Out of 8 crystals of space group Fm-3m, we want the one with a band gap of 0.51 eV, within 0.10 eV. Calculations use rev-vdW-DF2 in Quantum ESPRESSO 7.5 and treat one candidate at a time. The structures used here were not relaxed with the same method: they had been relaxed with PBEsol beforehand.

The table lists the mean atomic mass of the candidates, which is known in advance.

```
candidate   mean atomic mass (u)
Cs2ScInBr6                 90.50
Cs2InSbBr6                 98.18
Cs2InBiBr6                106.90
Cs2SnCl6                   66.36
Rb2TiCl6                   47.94
Rb2HfCl6                   62.46
Cs2InAuBr6                105.70
Cs2SnBr6                   95.99
```

What we know from crystals of space group Fm-3m is that a higher mean atomic mass tends to come with a smaller band gap. The choice of candidates follows from this. We start with Cs2SnBr6 and obtain 1.19 eV. The value exceeds the target. Next is Cs2InBiBr6, with a higher mean atomic mass, namely 106.90 u. The calculation gives 0.44 eV. The search ends here, since this is the crystal we wanted.